A hunt through films that contain yttrium for a given ionisation energy

Which of 13 films that contain yttrium has an ionisation energy of 3.7 eV, within 0.1 eV? We calculate the ionisation energy for one candidate at a time, with PBEsol in SIESTA 5.4.2. The band gap of every candidate is already known from earlier calculations. Here they are.

| candidate | crystal structure | film | band gap (eV) |
|---|---|---|---|
| YScIn2N4(010) | C2/m | 6.7 Å | 0.31 |
| Y2Sc3N5(010) | Immm | 4.7 Å | 0.38 |
| BaLaYHfO6(001) | – | 9 Å, Y at the surface | 3.59 |
| LaYO3(11-20) | P-3m1 | 3.8 Å | 3.22 |
| Y2SeC(11-20) | R-3m | 7.4 Å | 0.74 |
| La2LuYO6(11-20) | P3m1 | 7.5 Å | 3.28 |
| YAlO3(11-20) | P3m1 | 8.3 Å | 2.88 |
| YNbO4(001) | P2/c | 10.5 Å | 3.42 |
| KYS2(11-20) | R-3m | 8.1 Å | 2.39 |
| YTeF(11-20) | R-3m | 8.2 Å | 1.04 |
| YClO(100) | P4/nmm | 9.8 Å | 4.49 |
| YSc2InN4(010) | C2/m | 8.2 Å | 0.69 |
| Y2AlGaN4(010) | Cm | 8.7 Å | 1.56 |

For films that contain yttrium, earlier results point one way. When the band gap is larger, the ionisation energy is mostly higher too. That helps decide which candidate to try.

First up is Y2SeC(11-20), with an ionisation energy of 3.1 eV. Too low. Y2AlGaN4(010) has a larger band gap, namely 1.56 eV, so it comes next. It gives 3.4 eV. Draw a straight line through the last two points. It reaches the target at a band gap of roughly 2.38 eV. KYS2(11-20), at 2.39 eV, is the closest match left. It gives 4.4 eV. The search ends here without a match. Going by the results so far and the rule behind the search, the wanted crystal should have a band gap between 1.56 eV and 2.39 eV. None of the untried candidates falls in that range. The closest result came from Y2AlGaN4(010), at 3.4 eV.